Target: an effective electron mass of 0.10 mₑ, within 0.01 mₑ, for one of 9 crystals of space group Pm that contain sulfur. Calculations are done one at a time with PBE+D3(BJ) in Quantum ESPRESSO 7.5. Known band gap values for the candidates, from earlier calculations:

```
candidate      band gap (eV)
Al8Te3Se3S2             0.92
Bi4S4I3Cl               1.53
Bi4Se3SCl4              1.69
Bi4Sb4TeSe6S5           0.35
Bi3SbTe3S3              0.36
Sb4S4I3Br               1.47
Bi4S4ICl3               1.55
Bi4SeS3Cl4              1.71
In4Te2SeS               0.30
```

For crystals of space group Pm that contain sulfur, earlier results link a larger band gap with a larger effective electron mass in most cases. Candidates are picked with this in mind.

The first calculation, for Al8Te3Se3S2, gives 0.55 mₑ. To bring the value down, In4Te2SeS is chosen (band gap 0.30 eV, smaller). Result: 0.10 mₑ. This is the crystal that was looked for, so the search stops here.